The question is at which pressure the band gap of ZnS (zinc blende) reaches 2.215 eV, within 0.020 eV. I answered it with PBE+D3 calculations in PySCF 2.15.1. These runs start from structures that had already been relaxed with PBEsol. Runs are restricted to the following settings: 0, 1.5, 3, 4.5 and 6 GPa.

A first calculation at 4.5 GPa returns 2.397 eV.

The value is above the target. With a single point the direction is unknown, so I tried 1.5 GPa next, which gives 2.253 eV.

The last step helped but did not go far enough. At 0 GPa, further in the same direction, the result is 2.174 eV.

The target of 2.215 eV lies between the results for the neighbouring settings 0 GPa and 1.5 GPa, but neither is within the tolerance. The closer one is 1.5 GPa, at 2.253 eV. A straight line between the two results reaches the target at about 0.8 GPa.